Choosing a crystal with a set density of states near the Fermi level from a group of crystals that contain ruthenium

Among 9 crystals that contain ruthenium, the aim was to find one with a density of states near the Fermi level of 0.833 states/eV per atom, within 0.020 states/eV per atom. Each candidate was calculated separately with vdW-DF in SIESTA 5.4.2.

The following table lists the candidates with their mean atomic mass, which did not need to be calculated.

| candidate | structure | mean atomic mass (u) |
|---|---|---|
| TiNbAl2Ru4 | P4/mmm | 74.9 |
| RuWO5 | Amm2 | 52.1 |
| Sr2ZrRuO6 | I4/m | 46.4 |
| Ti2Cu3RuW2 | I4mm | 94.4 |
| Sr2TiRuO6 | I4/m | 42.0 |
| IrRu | R-3m | 146.6 |
| TaRuW2 | F-43m | 162.4 |
| Sr2NbRuO6 | I4/m | 46.5 |
| Sr2HfRuO6 | I4/m | 55.1 |

Since earlier results for crystals that contain ruthenium mostly paired a higher mean atomic mass with a higher density of states near the Fermi level, this was used to decide which candidate to try. First, Sr2NbRuO6 was calculated, giving a density of states near the Fermi level of 0.368 states/eV per atom. Because the result was too low, the search turned to a higher mean atomic mass. Ti2Cu3RuW2, with a mean atomic mass of 94.4 u, gave 0.853 states/eV per atom. This crystal was therefore the one sought, found after two runs.